Calculations with PBEsol in VASP were used to find the biaxial strain in the (100) plane that brings the density of Mg2PN3 (Cmc2_1) to 3.17 g/cm³ within 0.01 g/cm³. Within this data set, the setting takes the values -2.4, -1.2, 0, +1.2 and +2.4 % only.

The initial calculation at +1.2 % yields 3.07 g/cm³. It is known that stretching a crystal usually lowers its density. As the value so far is too low, the next run used 0 % and yielded 3.11 g/cm³. The previous change moved the value toward the target without reaching it. Continuing in the same direction, the run at -2.4 % gives 3.21 g/cm³. From a straight line through the previous two runs, the target is expected at about -1.4 %. The next run was therefore made at -1.2 % and gives 3.16 g/cm³. The result agrees with the target of 3.17 g/cm³ within the tolerance, so no further runs were made.